SiGePbC (P3m1): locating the pressure that yields a chosen lattice parameter c

For SiGePbC (P3m1), the pressure is sought at which the lattice parameter c equals 21.429 Å to within 0.030 Å. The lattice parameter c is calculated with rev-vdW-DF2 using VASP 6.6.1. The accessible settings are limited to 0, 1.5, 3 and 6 GPa, and the answer is therefore confined to these values.

The first run, at 0 GPa, gave 21.822 Å. Since the value so far is too high and pressure usually shortens the lattice parameters, the search continued with 3 GPa. This run gave 21.438 Å. This result falls within the accepted tolerance around the target of 21.429 Å. No further setting was tested.